# Adjusting biaxial strain in the (10-10) plane to reach a target strain normal to the plane in CdSe (wurtzite)

The question is at which biaxial strain in the (10-10) plane the strain normal to the plane of CdSe (wurtzite) reaches 1.11 %, within 0.20 %. Calculations with r2SCAN in the unnamed code are used to answer it. Calculations could be carried out only at the following settings: -2, -1, +1 and +2 %.

At +2 %, the result was -2.21 %.

Since the value so far is too low and a crystal that is stretched in a plane usually gets thinner across it, the search continued with +1 %. This run gave -1.12 %.

A linear estimate from the last two results places the target near -1.0 %. The run at -1 %, the closest setting available, gave 1.12 %.

This result falls within the accepted tolerance around the target of 1.11 %. No further setting was tested.